Si2Ge (P3m1) and strain along [0001] under uniaxial stress: a step-by-step search for a wanted mean nearest-neighbour distance

The task is to find the strain along [0001] under uniaxial stress at which Si2Ge (P3m1) has a mean nearest-neighbour distance of 2.363 Å, give or take 0.001 Å. We use LDA in CP2K and try one setting after another. Only -1, 0, +1 and +2 % are available as settings for the runs, and any answer must be chosen from among them.

A first run at 0 % gives us 2.351 Å.

With a value that is too low, we can use what physics tells us to pick the next setting. In this case stretching a crystal usually moves its atoms apart, which points toward +2 %, and that setting gives 2.363 Å.

That result is close enough to the target, 2.363 Å, and the search ends after two runs.